## Determination of the thickness of a film with (11-20) faces at which InAs (wurtzite) attains a target ionisation energy

To locate the thickness of a film with (11-20) faces giving an ionisation energy of 5.249 eV (within 0.010 eV) for InAs (wurtzite), a series of PBEsol calculations was run in VASP 6.6.1. The grid of settings comprised 4.3, 6.4, 8.6 and 10.7 Å only.

Starting at 8.6 Å, we obtained 5.120 eV. The result fell short of the target. With only one point available, the direction of change was unknown, and a further run at 4.3 Å gave 5.318 eV. The target was bracketed by 4.3 Å and 8.6 Å, and a run at 6.4 Å in between gave 5.246 eV. The value was within the tolerance, and the search was complete after three runs.